For In2O3 (Pbcn), the biaxial strain in the (100) plane is sought at which the mean nearest-neighbour distance equals 2.123 Å within a tolerance of 0.001 Å. The calculations use PET-MAD-S 1.6 in UPET. At settings other than -1.5, -1, -0.5 and 0 %, no runs could be done.

The calculation at 0 % serves as a starting point and gives 2.143 Å.
It is known that stretching a crystal usually moves its atoms apart. With the current value too high, the search therefore moves to -1 %, where the result is 2.129 Å.
A straight line fitted through the two latest points meets the target near -1.43 %. The closest setting available, -1.5 %, yields 2.123 Å.
This lies within the tolerance, and the search ends after three runs.